Goal: a substitution energy of -0.42 eV, within 0.10 eV. Candidates: 11 sulfur-doped crystals. Method: SevenNet-0 in SevenNet 0.13.0, one candidate per run.

The change in volume per atom of every candidate is known from earlier calculations. Here they are.

```
candidate  crystal structure                     defect  change in volume (%)
Ga2AsP                   R3m  S-doped, cell of 32 atoms                 -0.71
Mn6Ni16P7              Fm-3m  S-doped, cell of 29 atoms                  0.19
HfB2                  P6/mmm  S-doped, cell of 54 atoms                  1.07
Zr2As3Se                P4mm  S-doped, cell of 24 atoms                 -0.68
Si3Ge3N8                  R3  S-doped, cell of 28 atoms                  3.88
Al4SbP3                   Cm  S-doped, cell of 32 atoms                 -0.24
Si5GeN8                   Pm  S-doped, cell of 28 atoms                  4.13
Ge3Sn3N8                  R3  S-doped, cell of 28 atoms                  3.80
Tl5Te3                I4/mcm  S-doped, cell of 32 atoms                  2.50
ScAl5N6                   R3  S-doped, cell of 24 atoms                  5.44
Zn5CdO6                 P3m1  S-doped, cell of 48 atoms                  2.06
```

Among sulfur-doped crystals, earlier results link change in volume per atom and substitution energy. A larger change in volume per atom mostly means a higher substitution energy. We pick candidates on that basis.

S-doped Zr2As3Se is calculated first. Its substitution energy is -0.18 eV. The value is too high. A smaller change in volume per atom should help, so we try S-doped Ga2AsP (-0.71 %). It gives -0.43 eV. The result meets -0.42 eV. This is the crystal we sought, found after two runs.